Determination of the biaxial strain in the (010) plane at which Cs2S3 (Cmc2_1) attains a specified strain normal to the plane

A value of the biaxial strain in the (010) plane is sought for which Cs2S3 (Cmc2_1) has a strain normal to the plane of −2.3 %, within 0.2 %. The strain normal to the plane is calculated with PBEsol using GPAW. No settings other than -2, -1, +1 and +2 % are available for runs.

The initial run is carried out at −2 % and gives 2.0 %. The current value being too high, the next setting is taken on the side indicated by the fact that a crystal that is stretched in a plane usually gets thinner across it. At +1 %, −1.1 % is found. On a straight line through the last two results the target lies near +2.2 %. This is approximated by +2 %, which gives −2.2 %. The target of −2.3 % is thus reached within the tolerance, and the search ends here.

The calculations referred to above are collected in the table that follows, listed in sequence.

<table>
<tr><th>strain (%)</th><th>normal strain (%)</th></tr>
<tr><td>−2</td><td>2.0</td></tr>
<tr><td>1</td><td>−1.1</td></tr>
<tr><td>2</td><td>−2.2</td></tr>
</table>